### Screening crystals of space group P4/mmm for a specified maximum zone-centre phonon frequency without LO shift

The aim here is to identify, among 9 crystals of space group P4/mmm, a crystal whose maximum zone-centre phonon frequency without LO shift equals 223.83 cm⁻¹ within 10.00 cm⁻¹. Candidates are calculated one after another with PBEsol in Quantum ESPRESSO. Earlier calculations provide the volume per atom for every candidate, as given in the following table.

| candidate | volume per atom (Å³) |
|---|---|
| Al4Ni5Cu | 11.52 |
| HfTi3C4 | 10.56 |
| NiCu | 10.74 |
| Zr2CN | 12.25 |
| TiAl | 15.75 |
| TiRu6Mo | 13.79 |
| Zr2ZnPd | 17.92 |
| TaNbIr2 | 15.57 |
| Ti2AlCu | 14.62 |

For crystals of space group P4/mmm, earlier results suggest that a larger volume per atom usually accompanies a lower maximum zone-centre phonon frequency without LO shift, and the candidates are chosen with this in mind.

1. The first calculation, for NiCu, gives a maximum zone-centre phonon frequency without LO shift of 293.15 cm⁻¹.
2. The result lies above the target. A candidate with a larger volume per atom is therefore selected, namely Al4Ni5Cu, at 11.52 Å³, and its calculation yields 369.47 cm⁻¹.
3. Contrary to the rule of thumb, the calculation for Al4Ni5Cu moves the result away from the target, so factors other than the volume per atom must play a part. The search continues. To lower the result, the search moves to a larger volume per atom, selecting TiRu6Mo (13.79 Å³). The value obtained is 229.20 cm⁻¹.

With this value, the crystal meets the target of 223.83 cm⁻¹ and the search is complete after three runs.